Calculations with MACE-MPA-0, run in MACE, are used to find the biaxial strain in the (010) plane that brings the volume per atom of NiPtSi2 (Pmn2_1) to 14.249 Å³, allowing 0.040 Å³ either way. The calculations can only be run at a fixed set of settings, however: 0, +1.5, +3 and +4.5 %.

We begin at 0 %, which yields 13.799 Å³.

At this point the value is too low. It is well established that stretching a crystal usually gives it more volume, so +3 % is the sensible next step. It gives 14.249 Å³. The result is within the tolerance, so the search finishes after two runs.